Finding the thickness of a film with (100) faces that gives GeO2 (rutile) the wanted electron affinity

The goal is an electron affinity of 6.24 eV for GeO2 (rutile), within 0.02 eV. We change the thickness of a film with (100) faces and calculate the electron affinity with PBE, using GPAW. The crystal structures were relaxed beforehand with another method, PBEsol. Only the settings 4.4, 6.6, 8.9 and 11.1 Å can be used for the runs.

At 6.6 Å, the first run gives 6.05 eV.
The result is below the target. To find the direction, we run at 8.9 Å. This gives 6.16 eV.
We keep going in the same direction. At 11.1 Å we get 6.24 eV.
The result is within the tolerance. The search is done.

The next table shows every run described above, in order.

```
thickness (Å)  electron affinity (eV)
6.6                              6.05
8.9                              6.16
11.1                             6.24
```